# A crystal among crystals of space group Im-3m with the target mean nearest-neighbour distance

To find which of 12 crystals of space group Im-3m has a mean nearest-neighbour distance within 0.0200 Å of 2.0656 Å, I calculated the candidates in turn with MACE-MPA-0, using MACE.

I already had the mean atomic mass for all of them:

```
candidate    mean atomic mass (u)
CrGa4                          66
Ti3AlRu4                       72
Fe7Ni                          56
La3Al4BiO12                    46
La3YAl4O12                     40
BaSr3Hf4O12                    65
Mn3FeNi12                      58
Fe5Co3                         57
Ti3AlCo4                       51
Fe7Co                          56
Zn3Ni12Ge                      61
Mg4Ag3Au                       77
```

Earlier results for crystals of space group Im-3m show that those with a higher mean atomic mass mostly have a larger mean nearest-neighbour distance, so I used that to guide my choice.

1. First up was Ti3AlCo4, at 2.5473 Å.
2. Too high. Next I took La3YAl4O12, whose mean atomic mass is lower (40 u), and got 2.0518 Å.

That makes this the crystal I was after, matching 2.0656 Å closely enough.